Matching a target elastic constant C12 within a set of crystals of space group R3m

The question is which of 10 crystals of space group R3m reaches an elastic constant C12 of 21 GPa within 3 GPa. Calculations with MACE-MPA-0 in MACE address one candidate at a time.

Earlier calculations give the following values of volume per atom for the candidates.

```
candidate,volume per atom (Å³)
Si6Ge3SnC4,14.75
Rb4ZnAsP,40.45
AlNiCu2,12.32
LiGaAsI,27.63
Ge2TeSe,25.83
GaBAsP,17.21
FeCoNi2,11.41
Hg7Se5S2,29.92
GaIn4Sb3As2,32.28
WSiC2,11.50
```

The choice relies on earlier results for crystals of space group R3m: where the volume per atom is larger, the elastic constant C12 is mostly lower. Starting with WSiC2, the calculation gives 85 GPa. Above target. LiGaAsI, whose volume per atom is larger at 27.63 Å³, gives 22 GPa. This is the crystal that was sought. The search ends.